This section searches 10 crystals that contain oxygen for one with a band gap of 2.99 eV within 0.10 eV. Each candidate's band gap is calculated in turn with PBE, using CP2K 2026.2. Structural relaxation was carried out separately, with PBEsol, before the present calculations were run. For each candidate, the mean atomic mass is available in advance, as follows.

```json
[
  {"candidate": "ScIn3O6", "structure": "R32", "mean atomic mass (u)": 48.54},
  {"candidate": "Zr2HfSnTe2O6", "structure": "Fmm2", "mean atomic mass (u)": 69.24},
  {"candidate": "SiGe2SnO8", "structure": "P1", "mean atomic mass (u)": 35.00},
  {"candidate": "Mg6WSO12", "structure": "R-3", "mean atomic mass (u)": 27.69},
  {"candidate": "YAl2InO6", "structure": "R3", "mean atomic mass (u)": 35.37},
  {"candidate": "SrTiAl2O6", "structure": "P4/mmm", "mean atomic mass (u)": 28.54},
  {"candidate": "KLaZrBiO6", "structure": "F-43m", "mean atomic mass (u)": 57.42},
  {"candidate": "LiW2O6", "structure": "Fm-3m", "mean atomic mass (u)": 52.29},
  {"candidate": "LuZr2AlO7", "structure": "Imma", "mean atomic mass (u)": 45.13},
  {"candidate": "TaNbO4", "structure": "Cmmm", "mean atomic mass (u)": 56.31}
]
```

The choice is guided by earlier results for crystals that contain oxygen, in which a higher mean atomic mass usually accompanies a smaller band gap.

TaNbO4 is taken first, and its band gap is 0.00 eV. The result lies below the target. The next choice, Mg6WSO12, has a lower mean atomic mass of 27.69 u and gives 3.05 eV. This is the crystal that was sought, and the search ends here.